Goal: find one of 11 crystals of space group Pn-3m with a mean nearest-neighbour distance of 2.8195 Å, within 0.0300 Å. Candidates are calculated one by one with PET-OMat-S in UPET 0.3.1. Candidates and their known mean atomic mass:

| candidate | mean atomic mass (u) |
|---|---|
| In2O | 81.88 |
| Hg3Sb2 | 169.06 |
| Cd3P2 | 79.84 |
| Cd3As2 | 97.41 |
| Cu2O3 | 35.02 |
| Co2SiGe3 | 60.64 |
| Cd3Bi2 | 151.04 |
| Au2S | 142.00 |
| Ag2O3 | 52.75 |
| Cd3Sb2 | 116.15 |
| Al2NiCu5 | 53.80 |

In earlier results for crystals of space group Pn-3m, the mean atomic mass and the mean nearest-neighbour distance mostly rise together. A higher mean atomic mass points to a larger mean nearest-neighbour distance. This guides the search. First candidate: Cd3Bi2. Result: 3.0572 Å. Too high. We pick a candidate with a lower mean atomic mass, Cd3Sb2 (116.15 u). The result is 2.9703 Å. A straight line through the last two results puts the target at a mean atomic mass of about 55.60 u. Among those left, Al2NiCu5 comes nearest (53.80 u). It gives 2.5103 Å. A straight line through the last two results points to a mean atomic mass of about 95.71 u. So Cd3As2, with 97.41 u, is next. This gives 2.8058 Å. This crystal is the match. The search took four runs.